Among 12 crystals that contain gold, I searched for one with a maximum zone-centre phonon frequency without LO shift of 238 cm⁻¹, to within 7 cm⁻¹, calculating candidates one by one with PBE+D3(BJ) in VASP 6.6.1.

The candidates and their mean atomic masses, which are already known:

| candidate | structure | mean atomic mass (u) |
|---|---|---|
| AuBr | P4_2/ncm | 138.44 |
| CsAu | CsCl type | 164.94 |
| Au2ICl | Amm2 | 139.07 |
| InAuBr4 | C2/m | 105.23 |
| Li2AuSn | F-43m | 82.39 |
| Li2AuBi | F-43m | 104.96 |
| AuBiAsBr | R3m | 140.19 |
| Li2AuSb | F-43m | 83.15 |
| AuSbS2 | P4mm | 95.71 |
| AlAuTeSe | Pmm2 | 107.63 |
| Cu3Au | Cu3Au type | 96.90 |
| Au2WS4 | P-42m | 100.86 |

I rely on a trend seen in earlier results for crystals that contain gold: those with a higher mean atomic mass mostly have a lower maximum zone-centre phonon frequency without LO shift.

The first candidate is CsAu, and its maximum zone-centre phonon frequency without LO shift comes out as 59 cm⁻¹. To bring the value up I go to a lower mean atomic mass: AlAuTeSe at 107.63 u gives 283 cm⁻¹. To bring the value down I go to a higher mean atomic mass: AuBr at 138.44 u gives 240 cm⁻¹. The result is close enough to 238 cm⁻¹, which makes this the crystal I was after.